Searching crystals of the CsCl type for a target bulk modulus

To find which of 12 crystals of the CsCl type reaches a bulk modulus of 188 GPa within 6 GPa, calculations with PBEsol in CP2K are made candidate by candidate. For each candidate, earlier calculations give the mean nearest-neighbour distance shown in the table.

| candidate | mean nearest-neighbour distance (Å) |
|---|---|
| TiRe | 2.6707 |
| ScAu | 2.9027 |
| LiSc | 2.9987 |
| TaNb | 2.8403 |
| RuGe | 2.6171 |
| ZnCu | 2.5271 |
| TiRu | 2.6438 |
| AuSn | 3.0508 |
| MnHg | 2.8444 |
| WMo | 2.7205 |
| NiSi | 2.4367 |
| TiFe | 2.5282 |

Among crystals of the CsCl type, a larger mean nearest-neighbour distance has mostly gone with a lower bulk modulus in earlier results, and this guides the search. To begin with, LiSc is calculated and yields 37 GPa. With the result below the target, RuGe is chosen for its smaller mean nearest-neighbour distance of 2.6171 Å. It gives 225 GPa. On a straight line through the two latest results, the target lies near a mean nearest-neighbour distance of 2.6922 Å. Among the remaining candidates, TiRe (2.6707 Å) is closest and yields 250 GPa. Against expectation, TiRe led away from the target, so factors besides the mean nearest-neighbour distance matter. The search continues nonetheless. With the result above the target, TaNb is chosen for its larger mean nearest-neighbour distance of 2.8403 Å. It gives 192 GPa. Since this is within the tolerance of the target value, this crystal is the one that was looked for, found after four runs.